We want a mean nearest-neighbour distance of 2.32 Å for LiCl (wurtzite), within 0.01 Å. The setting to change is the pressure. All runs are r2SCAN calculations in GPAW. The choice is limited to 0, 1, 2, 3 and 4 GPa. A run at a setting in between is not possible.

We begin with 0 GPa and obtain 2.37 Å. With the value too high, and knowing that pressure usually brings the atoms closer together, we choose 2 GPa. This run gives 2.32 Å. The result lies within the tolerance of the target value. We stop.